Which of 10 films with (101) faces that contain silicon has a surface energy of 1.594 J/m² within 0.080 J/m²? Candidates are calculated one at a time with PBEsol in VASP. Candidate mean nearest-neighbour distances from earlier calculations are tabulated below.

| candidate | crystal structure | film | mean nearest-neighbour distance (Å) |
|---|---|---|---|
| NiSi(101) | P4/mmm | 10.1 Å | 2.396 |
| CoNiSi4(101) | P4/mmm | 6.2 Å | 2.275 |
| Cu2SiO4(101) | I-42m | 3.9 Å | 1.691 |
| Re2Si(101) | I4/mmm | 11.1 Å | 2.511 |
| NiRuSi4(101) | P4/mmm | 6.4 Å | 2.308 |
| WMoSi4(101) | P4/mmm | 5.9 Å | 2.528 |
| TiNiSi4(101) | P4/mmm | 6.3 Å | 2.352 |
| Ta2Si(101) | I4/mcm | 9.7 Å | 2.566 |
| Pt2Si(101) | I4/mmm | 16.4 Å | 2.421 |
| WSi2(101) | I4/mmm | 8.9 Å | 2.548 |

Among films with (101) faces that contain silicon, mean nearest-neighbour distance and surface energy mostly rise together in earlier results: a larger mean nearest-neighbour distance goes with a higher surface energy. The search uses this.

CoNiSi4(101) is calculated first. Its surface energy is 1.499 J/m². To raise the value, a crystal with a larger mean nearest-neighbour distance is taken: NiRuSi4(101), at 2.308 Å. Its result is 1.297 J/m². The rule of thumb fails for NiRuSi4(101), whose result moved away from the target. The mean nearest-neighbour distance is not the sole influence. Further candidates follow. To raise the value, a crystal with a larger mean nearest-neighbour distance is taken: NiSi(101), at 2.396 Å. Its result is 0.828 J/m². The result for NiSi(101) moved away from the target, contrary to the rule of thumb. The mean nearest-neighbour distance is therefore not the only factor. The search continues. To raise the value, a crystal with a larger mean nearest-neighbour distance is taken: Ta2Si(101), at 2.566 Å. Its result is 2.863 J/m². A straight line through the last two results places the target at a mean nearest-neighbour distance of about 2.460 Å. Of the remaining candidates, Pt2Si(101) is nearest, at 2.421 Å, and gives 1.530 J/m². The target of 1.594 J/m² is met by this crystal, and the search stops here.